Finding the strain along [100] under uniaxial stress that gives GaInTeSe (Ima2) a chosen mean nearest-neighbour distance

We want to find the strain along [100] under uniaxial stress at which GaInTeSe (Ima2) has a mean nearest-neighbour distance of 2.68 Å, within 0.01 Å. To find it, we use calculations with r2SCAN, carried out in VASP 6.6.1. Calculations are available only at the following settings: -1, 0, +1 and +2 %.

The first run, at +1 %, gives 2.71 Å. The value so far is too high. Since stretching a crystal usually moves its atoms apart, the next setting should lie on the side this indicates, so we try -1 %. It gives 2.68 Å. With this, the target of 2.68 Å is met within the tolerance, and the search is complete.